Searching crystals that contain bismuth for a target Fermi velocity

Target: a Fermi velocity of 6.230 ×10⁵ m/s, within 0.300 ×10⁵ m/s. The candidates are 9 crystals that contain bismuth. Their Fermi velocity is calculated one by one with PBEsol in GPAW 26.7.0. The geometries were not relaxed in these runs. They had been relaxed with PBE before.

Known values of the mean atomic mass for the candidates are these.

| candidate | structure | mean atomic mass (u) |
|---|---|---|
| PdPtBiSb | P3m1 | 158 |
| PbBi | P4/mmm | 208 |
| SnBi | CsCl type | 164 |
| NbBiTe2 | P-3m1 | 139 |
| Ga2BiP | R3m | 95 |
| SnBi | I-4m2 | 164 |
| ScBi | rock salt | 127 |
| SnBi | R-3m | 164 |
| YBi | rock salt | 149 |

Earlier results for crystals that contain bismuth show a trend. Those with a higher mean atomic mass mostly have a higher Fermi velocity. This guides the choice. The rule applies only to crystals that contain bismuth.

First candidate: SnBi (R-3m). The calculation gives 11.469 ×10⁵ m/s. Too high. The next pick is ScBi, whose mean atomic mass is lower, at 127 u. The result is 6.048 ×10⁵ m/s. This crystal is the one sought. The search ends.